For ZrTi3Si2Ge2 (Pm), the question is which pressure brings the density of states near the Fermi level to 0.390 states/eV per atom within 0.004 states/eV per atom. Calculations with LDA in Quantum ESPRESSO 7.5 were used to find out. The geometries come from an earlier relaxation with r2SCAN. Only a fixed set of settings was available for the calculations, namely 0, 4, 8, 12 and 16 GPa, so the answer has to be one of these.

At 0 GPa, the first calculation gives 0.435 states/eV per atom. The first run used the setting at one end of the available range, and the value it gave was too high. This meant that only the settings on one side of it were left to try, so the next run used 8 GPa, which gave 0.388 states/eV per atom. The result is within the tolerance of the target, so the search finished after two runs.